We look for the biaxial strain in the (001) plane at which the in-plane stress of CeO2 (fluorite) reaches −6.512 GPa, within 0.700 GPa, using SevenNet-0 in SevenNet. Runs can only be done at -2, -1, +1 and +2 %.

First, at +2 %: 6.635 GPa. Next comes +1 %, chosen because more stretching needs more tensile stress and the value so far is too high. This run gives 3.314 GPa. Next, a linear estimate: about −2.0 %. The nearest available setting is −2 %, and it gives −6.580 GPa. The target of −6.512 GPa is thus met within the tolerance after three runs.